Pressure needed for a target basal-plane product of resistivity and mean free path in Be (hcp)

The question is which pressure brings the basal-plane product of resistivity and mean free path of Be (hcp) to 16.405 ×10⁻¹⁶ Ω m², within 0.020 ×10⁻¹⁶ Ω m². It is answered with r2SCAN in the unnamed code. The data set covers 0, 2.5, 5 and 10 GPa and no other settings.

The first run, at 0 GPa, gives 16.895 ×10⁻¹⁶ Ω m². The first result, from an end setting, was too high. Settings on one side are all that is left. We try 5 GPa next. The result is 16.732 ×10⁻¹⁶ Ω m².

Still short of the target. We continue in the same direction to 10 GPa, which gives 16.406 ×10⁻¹⁶ Ω m². This is within the tolerance. The search ends here.